**MoS2 (P6_3/mmc): setting the volume per atom by biaxial strain in the (0001) plane**

The question is which biaxial strain in the (0001) plane brings the volume per atom of MoS2 (P6_3/mmc) to 16.645 Å³, within 0.060 Å³. Calculations with SevenNet-0+D3(BJ) in SevenNet 0.13.0 answer it. The set of possible settings is limited to -1.5, 0, +1.5 and +3 %.

The search starts at 0 %. The result is 17.015 Å³.

So far the result is too high. Since stretching a crystal usually gives it more volume, the next setting is −1.5 %. It gave 16.656 Å³. This meets the target of 16.645 Å³ within the tolerance. The search stops after two runs.